One candidate at a time, PBE calculations in VASP give the bulk modulus of 13 crystals of space group P4/mmm that contain oxygen, until one reaches 76.8 GPa within 4.0 GPa.

The candidates and their mean nearest-neighbour distances, as found in earlier calculations, are these:

| candidate | mean nearest-neighbour distance (Å) |
|---|---|
| TiAl2PbO6 | 1.99 |
| Ca2NbAlO6 | 2.05 |
| LaLuGa2O6 | 2.09 |
| YCd4AsO4 | 2.35 |
| Ba2InAgO4 | 2.26 |
| Sr2ZrTiO6 | 2.17 |
| Mg2ZrTiO6 | 2.12 |
| Ba2ZrTiO6 | 2.20 |
| YPbPO | 2.75 |
| BaSrZr2O6 | 2.27 |
| Ca2ZrTiO6 | 2.13 |
| CaTi2SnO6 | 2.11 |
| Ba2TiTaO6 | 2.19 |

Within crystals of space group P4/mmm that contain oxygen, earlier results link a larger mean nearest-neighbour distance to a lower bulk modulus in most cases. This points the search to the next candidate.

For Ca2NbAlO6, calculated first, the result is 171.5 GPa.

This is too high, so a crystal with a larger mean nearest-neighbour distance is next: BaSrZr2O6, with 2.27 Å. It gives 151.0 GPa.

Too high. The next candidate should have a larger mean nearest-neighbour distance, so we take YPbPO (2.75 Å). Its result is 75.2 GPa.

After three runs, YPbPO gives 75.2 GPa and meets the target.